Our aim is to find the pressure at which MgCN2 (R-3m) has a volume per atom of 9.39 Å³, within 0.06 Å³. To this end we carry out a series of LDA calculations in CP2K. The only settings at which we can run the calculation are 0, 4, 8, 12 and 16 GPa.

The first run, at 4 GPa, gives 10.25 Å³.

To correct a value that is too high, we use the fact that pressure lowers the volume per atom. It points to 8 GPa as the next setting, for which we find 9.92 Å³.

By a linear estimate from the last two runs, the target should lie at about 14.4 GPa. The run at 16 GPa, the nearest setting available, gives 9.39 Å³.

This meets the target of 9.39 Å³ within the tolerance, which brings the search to an end.

It is helpful to see the whole sequence at once, so the table below gives each run described above in the order in which it was carried out.

| pressure (GPa) | volume per atom (Å³) |
|---|---|
| 4 | 10.25 |
| 8 | 9.92 |
| 16 | 9.39 |